### The maximum zone-centre phonon frequency without LO shift of crystals that contain germanium and a search for a target value

I have 12 crystals that contain germanium to choose from and want one with a maximum zone-centre phonon frequency without LO shift of 359 cm⁻¹, within 30 cm⁻¹. The maximum zone-centre phonon frequency without LO shift is calculated with PET-OMat-S in UPET, candidate by candidate.

I do not need to calculate the mean atomic mass. It is known for all candidates and listed here.

```
candidate      structure  mean atomic mass (u)
Ni4Pt4Si5Ge3          Pm                 85.84
Si3Ge2PbC2            Pm                 57.59
Ge3Te2Se            C2/m                 92.01
Fe6GeSnC2         P4/mmm                 55.04
ZrNbSiGe             R3m                 71.21
Cu2AgGe          Heusler                 76.90
TiGeO4              Cmmm                 30.75
Ni2Ir2SiGe3           Pm                 93.48
ScTaGe2Te2          P4mm                104.39
Ti2Mo2Si3Ge           Pm                 55.56
Hf4TiSi2GeO16      P-4m2                 47.78
Ru4SiGe3              R3                 81.28
```

I choose the next candidate using a trend from earlier results: in crystals that contain germanium, a higher mean atomic mass mostly comes with a lower maximum zone-centre phonon frequency without LO shift.

For TiGeO4, the first crystal I calculate, the result is 772 cm⁻¹. The result lies above the target. Next I take Si3Ge2PbC2, with a higher mean atomic mass of 57.59 u, and obtain 851 cm⁻¹. Contrary to the rule of thumb, Si3Ge2PbC2 takes the value further from the target. Evidently the mean atomic mass does not decide everything, and I continue. Since the value is too high, I choose a crystal with a higher mean atomic mass, namely Ni2Ir2SiGe3 at 93.48 u. Its result is 357 cm⁻¹. This candidate is the one I wanted, found after three runs.